Among 10 crystals that contain lead, one is sought whose maximum zone-centre phonon frequency without LO shift equals 164.8 cm⁻¹, to within 20.0 cm⁻¹. Candidates are calculated one after another with MACE-MPA-0, using MACE 0.3.16.

The table below lists the bulk modulus of every candidate, taken from earlier calculations.

| candidate | bulk modulus (GPa) |
|---|---|
| SnPb2Te4 (Ama2) | 15 |
| HfTaPb2O6 (P4/mmm) | 168 |
| Sr2Pb2As3Cl3 (Cm) | 23 |
| Sc2PbB2O7 (R32) | 71 |
| ZrNbPb2O6 (Fm-3m) | 157 |
| MgPbO3 (R3c) | 122 |
| MgPbSeS (Pmm2) | 36 |
| Li6PbO5 (I4mm) | 84 |
| CsSnPbCl5 (Fmmm) | 10 |
| Sc2SnPbO6 (R3) | 138 |

The choice of candidates rests on earlier findings for crystals that contain lead, according to which their bulk moduli and maximum zone-centre phonon frequencies without LO shift mostly increase together. The initial candidate, ZrNbPb2O6, gives a value of 672.4 cm⁻¹. Because this value is above the target, the next calculation concerns Sc2PbB2O7, whose bulk modulus is lower, at 71 GPa. It returns 1161.1 cm⁻¹. Against the expectation from the rule of thumb, Sc2PbB2O7 gives a value further from the target. The bulk modulus is therefore not the sole factor, and the search proceeds. As the result is too high, SnPb2Te4 is chosen next, its bulk modulus of 15 GPa being lower. It produces 163.8 cm⁻¹. This crystal is therefore the one sought, and the search concludes.